# Finding the strain along [001] under uniaxial stress at which TaVMoO8 (Cm) reaches a target mean nearest-neighbour distance

The mean nearest-neighbour distance of TaVMoO8 (Cm) depends on the strain along [001] under uniaxial stress. Using r2SCAN in the unnamed code, we search for the setting that brings it to 1.7840 Å, within 0.0006 Å. Calculations can be carried out only at the following settings: -2, -1, 0, +1 and +2 %.

Starting at -2 %, the value comes out as 1.7852 Å. An initial value above the target, obtained at the limit of the range, left settings on only one side to try. Next was 0 %: 1.7795 Å. The target lies between the results at -2 % and 0 %, so the next run is made at -1 %, between them. It gives 1.7820 Å. The search ends without a setting that meets the tolerance. Between the neighbouring settings -2 % and -1 % the result passes the target of 1.7840 Å, yet both results lie outside the tolerance. The best available is -2 %, which gives 1.7852 Å, and a straight-line estimate puts the target at about -1.6 %.